Aim of these runs: find the pressure at which the volume per atom of TiCoSb (half-Heusler) comes to 15.9 Å³ within 0.1 Å³. Method: r2SCAN, program: VASP 6.6.1. Runs are possible at 0, 2, 4 and 8 GPa only, so I have to work with those points.

Starting point: 2 GPa, giving 16.5 Å³.

Pressure lowers the volume per atom. With the current value too high, that points me to 4 GPa, and the run there gives 16.3 Å³.

Drawing a straight line through the last two results, I expect the target near 8.0 GPa. I run the closest setting, 8 GPa, and get 16.0 Å³.

This is close enough to 15.9 Å³, and the search ends.